## Share of Ga replaced by Al required for a given density in Hf2Ga (I4/mcm)

Calculations with SevenNet-l3i5 in SevenNet locate the share of Ga replaced by Al that brings the density of Hf2Ga (I4/mcm) to 11.22 g/cm³, within 0.07 g/cm³. The computed data cover only the settings 0, 25, 50, 75 and 100 %.

Run one, at 25 %, gives 11.54 g/cm³.

The value is too high, and one run does not show which way to go, so 50 % is tried next: 11.19 g/cm³. As this lies within the tolerance, no further runs are needed. The search took two runs.